# Al2O3 (corundum): finding the biaxial strain in the plane normal to [001] that gives the wanted pressure

Using PBE in the unnamed code, I searched for the biaxial strain in the plane normal to [001] at which Al2O3 (corundum) has a pressure of 2.61 GPa, within 0.50 GPa. Runs were only possible at -3, -2.25, -1.5 and -0.75 %, so the answer is limited to those points.

A first run at -2.25 % yields 8.88 GPa.

The value so far is too high. Since stretching a crystal lowers the pressure in it, the next setting to try is -1.5 %, which gave 5.76 GPa.

Based on a straight line through the previous two runs, about -0.74 % should do it. Running at -0.75 %, the nearest option, gives 2.80 GPa.

Close enough: the result is within tolerance, and three runs were needed in total.